Share of B replaced by In as a means of fixing the entropy at 298 K of BN (zinc blende)

Target: an entropy at 298 K of 11.2 J/(K·mol of atoms) ± 0.8 J/(K·mol of atoms) for BN (zinc blende). Parameter varied: share of B replaced by In. Method: PET-OMAD-S, UPET. The available settings are limited to 0, 25, 50, 75 and 100 %, and each run uses one of these.

Starting at 100 %, the calculation yields 23.1 J/(K·mol of atoms). The first run used an end setting of the range and its result was too high, so only settings on one side remain. The next is 50 %, which gives 13.7 J/(K·mol of atoms). Drawing a straight line through the two latest results puts the target near 37 %, so the next run is at 25 %. It gives 9.6 J/(K·mol of atoms). The search ends without a match. Settings 25 % and 50 % are adjacent, and their results bracket the target of 11.2 J/(K·mol of atoms), yet both fall outside the tolerance. The closest is 25 %, giving 9.6 J/(K·mol of atoms). Linear interpolation between them places the target at about 35 %.